The question is at which shear strain between [110] and [001] the mean nearest-neighbour distance of ZnTe (zinc blende) reaches 2.639 Å, within 0.001 Å. Calculations with HISS in the unnamed code are used to answer it. The accessible settings are limited to 0, +1.2, +2.4 and +3.6 %.

Starting at 0 %, the calculation returns 2.645 Å.

The first run used an extreme setting, and its value was too high. Only settings on one side therefore remain. The next run uses +1.2 %. It gives 2.639 Å. With this value the target is reached within the tolerance. The search is complete.